The question here is which of 11 crystals that contain indium has a band gap of 0.73 eV, within 0.08 eV. The band gap is calculated for one candidate at a time with HSE06 in VASP 6.6.1. Structural relaxation had already been done with r2SCAN, and the calculations use those structures.

The following table gives the known mean atomic mass of every candidate.

| candidate | mean atomic mass (u) |
|---|---|
| Al2InAsP2 (P3m1) | 50.9 |
| GaIn7Sb8 (P-4m2) | 115.5 |
| AlIn5N6 (P3m1) | 57.1 |
| In3As2P (C222_1) | 87.5 |
| ScAlGaInAs4 (Pm) | 69.5 |
| CuInS2 (P1) | 60.6 |
| In2CuAuTe4 (I-4) | 125.1 |
| AlGa4In3Sb8 (Pm) | 101.5 |
| AlInSbN (P-4m2) | 69.4 |
| Al2Ga5InSb2P6 (Fmm2) | 59.2 |
| AlIn3P4 (P-43m) | 61.9 |

For crystals that contain indium, earlier results indicate that a higher mean atomic mass usually comes with a smaller band gap. The search uses this as a guide. Starting with AlGa4In3Sb8, the calculation gives 0.18 eV. Next comes In3As2P, chosen for its lower mean atomic mass of 87.5 u because the last result was too low, and it yields 0.71 eV. This crystal is therefore the one that was sought.